We look for the pressure at which the volume per atom of CaTi2Pb2 (P4/nmm) reaches 23.7 Å³ within 0.1 Å³, and answer this with PBEsol calculations in VASP. The available settings are 0, 2, 4 and 8 GPa, and no others.

We start at 0 GPa and obtain 25.2 Å³. The current result is too high. It is known that pressure lowers the volume per atom. The search accordingly steps to 4 GPa, where the value becomes 23.7 Å³. The result meets the target within the tolerance, and the search stops after two runs.